This memo tracks a search on Sr2SnO4 (I4/mmm). The biaxial strain in the (100) plane is varied until the mean nearest-neighbour distance is 2.208 Å within 0.003 Å. All runs use PBE in CP2K 2026.2. The run grid is fixed at -2.4, -1.2, 0, +1.2 and +2.4 %. Points between these settings cannot be run.

At 0 %, the first calculation gives 2.179 Å.

The last result was too low. The next step follows because stretching a crystal usually moves its atoms apart. It is +1.2 %, which gives 2.194 Å.

The last two points, joined by a straight line, hit the target near +2.3 %. Next run: +2.4 %. Result: 2.209 Å.

This is within the tolerance. The search ends after three runs.